Task: find the biaxial strain in the (001) plane at which the minimum direct gap of MgAl2O4 (spinel) reached 5.46 eV, within 0.01 eV. Calculations were run with PBE in ABINIT. Structures used here came from an earlier relaxation with PBEsol. Only the settings -1.5, -1, -0.5 and 0 % were available for runs.

The first run, at 0 %, gave 5.38 eV. The first run had used a setting at one end of the range, and its result was too low. Only settings on one side were left, so -1 % came next. It gave 5.46 eV. This result was close enough to the target of 5.46 eV, within the tolerance, and the search was finished.